Runs with LDA in SIESTA 5.4.2 determine at which share of In replaced by Al the lattice parameter a of InAs (zinc blende) equals 5.9406 Å, within 0.0200 Å. The search is limited to the settings 0, 25, 50, 75 and 100 %.

At 100 %, the first calculation yields 5.6483 Å. The first run uses a setting at the end of the available range and gives a value that is too low. Only settings on one side remain, so the next run uses 50 %, which gives 5.8407 Å. A linear estimate from the last two runs puts the target near 24 %. We run at 25 %, the closest available setting, and obtain 5.9421 Å. The target of 5.9406 Å is met within the tolerance, so no further run is needed.